Matching a wanted ionisation energy within films with (110) faces

The goal is a crystal with an ionisation energy of 5.8 eV. A deviation of up to 0.2 eV is accepted. There are 14 films with (110) faces to choose from. We calculate them one by one with PBE0@PBE in GPAW. Before these calculations, the structures were relaxed with a different method, PBE.

The band gap of each candidate is known from earlier calculations. The values are listed below.

```
candidate        crystal structure                     film  band gap (eV)
HfSnS4(110)                 I4_1/a                    6.6 Å          1.483
SiO2(110)                    I-42d                   12.5 Å          6.344
SrCa2Br2F4(110)                  –  10 Å, Br at the surface          6.213
TaAlO4(110)                   C2/m                   10.9 Å          6.391
SrS(110)                 rock salt                    6.4 Å          3.021
Na2HgO2(110)                I4/mmm                    7.4 Å          4.247
GaAs(110)              zinc blende                   12.2 Å          2.093
C(110)                     diamond         12.6 Å, H-capped          3.404
Cd2As2O7(110)                 C2/m                    5.6 Å          4.457
ZnTe(110)              zinc blende                    6.6 Å          3.155
BN(110)                zinc blende                   16.6 Å          4.696
Pb6Te2SeS3(110)               P2/m                    7.6 Å          1.901
AlAs(110)              zinc blende                    8.1 Å          2.448
SiGe(110)              zinc blende          7.9 Å, H-capped          2.609
```

Earlier results for films with (110) faces show that those with a larger band gap mostly have a higher ionisation energy. This guides the choice of candidate.

First comes AlAs(110). Its result is 6.1 eV.

Since the result is too high, Pb6Te2SeS3(110) comes next. Its band gap of 1.901 eV is smaller. The calculation gives 5.7 eV.

This meets the target of 5.8 eV, so the search ends here.